At what biaxial strain in the (100) plane does the volume per atom of IrWO4 (Cmmm) come to 10.58 Å³, within 0.02 Å³? To find out, we ran LDA calculations in SIESTA at several settings. Because runs can only be done at -1, -0.5, 0, +0.5 and +1 %, the question has to be settled at one of these settings.

The search begins at +0.5 %, where the value is 10.74 Å³. Our current value is too high. Physics points the way here: stretching a crystal usually gives it more volume. Following that, we moved to 0 % and obtained 10.66 Å³. Drawing a straight line through the last two results puts the target near -0.50 %, so we run at -0.5 %, the closest setting available, and get 10.58 Å³. This lies within the tolerance of the target, so the search ends here, after three runs.